Goal: among 11 crystals that contain silicon, one with a density of 4.81 g/cm³, within 0.20 g/cm³. The density is calculated per candidate with PET-OMat-S in UPET. For guidance we use the mean atomic mass, which is known for all candidates:

| candidate | mean atomic mass (u) |
|---|---|
| HfTiSi2 (Pmc2_1) | 70.63 |
| Co2NiSi6 (P-3m1) | 38.34 |
| CdSiAs2 (I-42d) | 72.58 |
| ZrSi3O8 (Cmmm) | 25.29 |
| Zr2PtWSi4 (Pm) | 84.21 |
| ZrHf3Si4 (Pmm2) | 92.38 |
| Co3PdSi3Ge (R3) | 55.01 |
| SrLi2SiO4 (P3_121) | 24.20 |
| ZrPtSi (Pnma) | 104.80 |
| ZrCu2Si2 (I4/mmm) | 54.90 |
| CaSi2 (P4_332) | 32.08 |

For crystals that contain silicon, earlier results link a higher mean atomic mass to a higher density in most cases. The choice of candidates follows this rule.

First we calculate ZrSi3O8: the density is 4.53 g/cm³. The result falls short of the target. We pick a crystal with a higher mean atomic mass, CaSi2 at 32.08 u, and obtain 2.46 g/cm³. CaSi2 does not follow the rule of thumb: its result lies further from the target. Other factors besides the mean atomic mass matter, so we continue. We need a higher value and therefore a higher mean atomic mass. The next candidate, Co3PdSi3Ge (55.01 u), yields 7.54 g/cm³. The last two results, joined by a straight line, point to a mean atomic mass near 42.69 u. Running Co2NiSi6, whose mean atomic mass of 38.34 u is the nearest among those left, gives 4.94 g/cm³. This crystal meets the target of 4.81 g/cm³, and the search stops here.